The 12 crystals of space group P4/mmm that contain palladium are searched for a formation energy of -0.226 eV/atom, within 0.020 eV/atom, by calculating one candidate at a time with PBE in GPAW.

Earlier calculations give the following values of volume per atom for the candidates:

| candidate | volume per atom (Å³) |
|---|---|
| TiPdSi2 | 14.342 |
| Fe3Pd2Pt | 13.954 |
| Fe2PdIr | 13.563 |
| Fe9PdPt2 | 13.117 |
| MnPd | 14.750 |
| Mg2ZnPd | 17.011 |
| PdPtW6 | 15.796 |
| LaGa6Pd | 19.634 |
| Zn2FePd | 13.668 |
| Fe5Co2Ni2Pd | 12.078 |
| Rb2PdCl4 | 34.130 |
| Ga6AgPd | 19.002 |

Earlier results for crystals of space group P4/mmm that contain palladium show that a larger volume per atom mostly goes with a lower formation energy. This guides the choice among the candidates. Starting with TiPdSi2 gives -0.499 eV/atom. To bring the value up, Fe5Co2Ni2Pd with a smaller volume per atom (12.078 Å³) is calculated next: 0.019 eV/atom. A linear estimate from the last two results places the target near a volume per atom of 13.149 Å³. The closest remaining candidate is Fe9PdPt2, at 13.117 Å³, giving -0.023 eV/atom. The result is too high, so Zn2FePd follows, with a larger volume per atom of 13.668 Å³. It yields -0.215 eV/atom. The result is within the tolerance, and this crystal is the one sought.